# Finding the pressure at which ScB2 (P6/mmm) attains a chosen maximum zone-centre phonon frequency without LO shift

This section concerns the pressure needed for the maximum zone-centre phonon frequency without LO shift of ScB2 (P6/mmm) to reach 799 cm⁻¹, within a tolerance of 5 cm⁻¹. I ran PBEsol calculations in VASP 6.6.1 at successive settings. Calculations can be carried out only at the following settings: 0, 5, 10, 15 and 20 GPa.

The first run, at 20 GPa, gave 869 cm⁻¹. Starting from an extreme setting gave a value that was too high. With every remaining setting on one side, 10 GPa was tried next, and the result was 822 cm⁻¹. A straight line through the last two runs reaches the target at about 5.1 GPa. The nearest available setting is 5 GPa, which gave 796 cm⁻¹. This lies within the tolerance around the target of 799 cm⁻¹, so I ended the search after three runs.